The target is a mean nearest-neighbour distance of 2.128 Å for MgO (rock salt), to within 0.001 Å. Runs with PBEsol in SIESTA at different values of the strain along [111] under uniaxial stress are used to locate it. The available settings for this search are 0, +0.75, +1.5 and +2.25 %, so the answer has to be taken from these alone.

The initial setting is 0 %, and it gives 2.120 Å. Because stretching a crystal usually moves its atoms apart, a result that is too low tells us which side of the range to try next. We therefore choose +1.5 % and obtain 2.128 Å. This lies within the tolerance, which completes the search.